**Band gap of WMoTe3Se (P3m1) as a function of pressure**

This section determines, by rev-vdW-DF2 calculations in VASP 6.6.1, the pressure that brings the band gap of WMoTe3Se (P3m1) to 0.491 eV within 0.010 eV. Calculations are available only at the following settings: 0, 1, 2 and 3 GPa.

The first run, at 0 GPa, gives 0.623 eV.

With 2 GPa, the next run gives 0.485 eV. This setting was chosen because the first run, made at the outermost available setting, gave a value above the target, which leaves settings on one side only. The tolerance is met, and no further runs are needed. The search took two runs.